At which biaxial strain in the (010) plane does the band gap of AlGaCd3SnO8 (Cm) come to 1.10 eV, within 0.01 eV? Calculations with SCAN in VASP answer this. All structures were first relaxed with PBE, and these relaxed structures were used here. The data set covers -2, -1, 0, +1 and +2 % and no intermediate settings.

A first calculation at 0 % yields 0.99 eV. This is too low, and one run does not show which way to go, so a second run follows at -2 %. It gives 1.10 eV. That result is close enough to 1.10 eV, and the search stops after two runs.